Which of 8 crystals that contain phosphorus has a volume per atom of 21.285 Å³ within 0.300 Å³? Volume per atom is calculated one candidate at a time with PBEsol+D3(BJ) in GPAW 26.7.0.

Candidates and their known mean atomic mass:

| candidate | mean atomic mass (u) |
|---|---|
| Al4P3N (Amm2) | 26.9 |
| B12AsP (R3m) | 16.8 |
| AlGa5P6 (C222) | 46.8 |
| Al2SbP (P-4m2) | 51.7 |
| AlGa2InP4 (P-42m) | 50.6 |
| In2CdSnP4 (I-42m) | 73.1 |
| Al2InAsP2 (I-4m2) | 50.9 |
| Al3AsP2 (P3m1) | 36.3 |

Earlier results for crystals that contain phosphorus show that a higher mean atomic mass mostly goes with a larger volume per atom. This guides the choice of candidates. First candidate: AlGa5P6, 20.113 Å³. Since the result falls short, the next pick has a higher mean atomic mass: AlGa2InP4 at 50.6 u, yielding 21.154 Å³. This crystal is the one looked for, and the search ends here.